# Among crystals of three elements, a crystal with the wanted longitudinal speed of sound

Which of 13 crystals of three elements has a longitudinal speed of sound of 7.1 km/s, within 0.1 km/s? To answer this, we run r2SCAN+D3(BJ)-ATM calculations in the unnamed plane-wave code, one candidate at a time. Each candidate comes with a known mean atomic mass, listed in the table below.

| candidate | structure | mean atomic mass (u) |
|---|---|---|
| Zr3TaC4 | Pm-3m | 63 |
| Al3AsP2 | P3m1 | 36 |
| TiAl2Ag | P4/mmm | 52 |
| HfSi3O8 | P2/m | 33 |
| Al2SbAs | P3m1 | 63 |
| Ga2SbAs | P3m1 | 84 |
| Zn2SnO4 | spinel | 45 |
| ScInO3 | R3c | 42 |
| LaGaAu | P6_3/mmc | 135 |
| In4SbN3 | P-43m | 78 |
| In2SbP | P-4m2 | 96 |
| In3AsP2 | Imm2 | 80 |
| ZrTa3C4 | Pm-3m | 85 |

The choice follows a trend from earlier results. In crystals of three elements, the longitudinal speed of sound is mostly lower when the mean atomic mass is higher.

1. The search opens with TiAl2Ag, which gives 6.0 km/s.
2. With the result below the target, we turn to a lower mean atomic mass. The candidate HfSi3O8 has a mean atomic mass of 33 u and gives 9.3 km/s.
3. Drawing a straight line through the last two points, we find the target at a mean atomic mass of roughly 46 u. We choose Zn2SnO4, whose mean atomic mass of 45 u lies closest, and obtain 6.2 km/s.
4. We fit a straight line to the last two results and obtain a mean atomic mass of about 42 u for the target. The closest remaining candidate, ScInO3 with 42 u, gives 7.1 km/s.

This matches 7.1 km/s within the tolerance, so the search ends here after four runs.